Finding the biaxial strain in the (110) plane that gives Li2O (antifluorite) a chosen minimum optical phonon frequency

Which biaxial strain in the (110) plane yields a minimum optical phonon frequency of 398.62 cm⁻¹ (within 5.00 cm⁻¹) for Li2O (antifluorite)? We answer with PET-MAD-S 1.6 calculations in UPET 0.3.1. Runs are possible at 0, +1.2, +2.4 and +3.6 %, and at no other setting.

At 0 %, the first calculation yields 465.22 cm⁻¹. We start at the end of the available settings, and the value comes out too high. The remaining settings all lie on one side, so we take +1.2 % next and find 433.35 cm⁻¹. The linear estimate from the last two runs points to about +2.5 %. We run at +2.4 %, the closest available setting, and obtain 399.44 cm⁻¹. We accept this result, since it falls within the tolerance around the target 398.62 cm⁻¹. The search ends after three runs.